### Mean nearest-neighbour distance of K2La2Ti3O10 (I4/mmm) as a function of biaxial strain in the (110) plane

The aim was to find the biaxial strain in the (110) plane at which the mean nearest-neighbour distance of K2La2Ti3O10 (I4/mmm) reached 2.0859 Å, within 0.0005 Å. This was answered with PBE calculations in VASP 6.6.1. Only the settings -0.8, 0, +0.8 and +1.6 % were available for the runs.

At 0 %, the first run gave 2.0817 Å.

So far the value had been too low. It is known that stretching a crystal usually moves its atoms apart. On that basis +0.8 % was chosen next, and it gave 2.0837 Å.

A straight line through the last two runs reached the target at about +1.68 %. The nearest setting available, +1.6 %, gave 2.0856 Å.

The value lay within the tolerance, which ended the search.

A record of all runs, in the order in which they were performed, is given below.

\begin{tabular}{lr}
\hline
strain (\%) & mean nearest-neighbour distance (Å) \\
\hline
0 & 2.0817 \\
0.8 & 2.0837 \\
1.6 & 2.0856 \\
\hline
\end{tabular}